In this exercise we ask at which biaxial strain in the (111) plane the mean nearest-neighbour distance of AlSb (zinc blende) reaches 2.675 Å, within 0.001 Å. We answer it with PBE calculations in Quantum ESPRESSO. Keep in mind that results can be obtained for -1.2, 0, +1.2 and +2.4 % only, so those are the settings we can check.

Run one is at +1.2 % and yields 2.697 Å. So far the result is too high. Here it helps that stretching a crystal usually moves its atoms apart. Following that, we move to -1.2 %, which gives 2.674 Å.

The result falls within the tolerance, so the search is finished after two runs. Interpolated between the calculated points, the exact value of 2.675 Å falls near -1.10 %.